GaN (zinc blende): setting the band gap by biaxial strain in the plane normal to [001]

Our goal here: a band gap of 1.41 eV for GaN (zinc blende), within 0.02 eV, by choosing the right biaxial strain in the plane normal to [001]. All runs are done with PBEsol in the unnamed code. Runs can only be done at the following settings: -3, -2.5, -2, -1.5, 0, +0.5, +1, +1.5, +2, +2.5 and +3 %.

We start at 0 % and get 1.70 eV. We are above the target and do not yet know which way to go, so we also run at -2 %. That gives 1.75 eV. The last step went the wrong way, so we try +0.5 %, on the other side. That gives 1.64 eV.

Still short of the target, though moving the right way. At +1.5 %, further along, the result is 1.52 eV. A straight line through the last two runs reaches the target at about +2.42 %. The nearest setting available is +2.5 %, which gives 1.41 eV. This is within the tolerance of the target, so the search stops here.

Below is the full list of runs, kept in the order in which they were made.

\begin{tabular}{lr}
\hline
strain (\%) & band gap (eV) \\
\hline
0 & 1.70 \\
-2 & 1.75 \\
0.5 & 1.64 \\
1.5 & 1.52 \\
2.5 & 1.41 \\
\hline
\end{tabular}